Which of these 17 crystals that contain molybdenum comes to a formation energy of −1.0554 eV/atom, within 0.0400 eV/atom? Each is calculated in turn with PBEsol using the unnamed plane-wave code.

For every candidate, the mean atomic mass is known in advance:

```
candidate,structure,mean atomic mass (u)
TaMo3N4,C2/m,66
ZrMoN2,P312,54
TaMo5,P4/mmm,110
Ti3MoSi4,Pmmm,44
NbAlRhMo,P4mm,80
HfTaMoC3,P3m1,82
TaMoN2,P6_3/mmc,76
TaV2MoC4,C2/m,53
Ti2CuMo,P4/mmm,64
NbWMo2,P2/m,117
TiCo4Mo,F-43m,63
Nb2Mo3,I4/mmm,95
TiMoSi4,P4/mmm,43
Ti3Al2MoN2,P3m1,40
VMoSiC,P3m1,47
Mo2SbP,P-6m2,86
TiMo3N4,P-6m2,49
```

For crystals that contain molybdenum, previous calculations show a trend: the mean atomic mass and the formation energy mostly rise together. A higher mean atomic mass therefore suggests a higher formation energy.

Starting with TaV2MoC4, we obtain a formation energy of −0.4087 eV/atom.

This is too high, so a crystal with a lower mean atomic mass is next: Ti3Al2MoN2, with 40 u. It gives −1.0625 eV/atom.

That settles the search: this crystal is the one wanted.